## Tuning the mean nearest-neighbour distance of TaAlCu (Amm2) by pressure

At which pressure does TaAlCu (Amm2) have a mean nearest-neighbour distance of 2.534 Å? Tolerance 0.002 Å. Runs use EAM in LAMMPS. We can compute at 0, 2, 4 and 6 GPa and at no other settings.

At 0 GPa the value is 2.556 Å. Value too high at this point. Pressure usually brings the atoms closer together, so we try 4 GPa next. The run gives 2.534 Å. Close enough to 2.534 Å. Search done after two runs.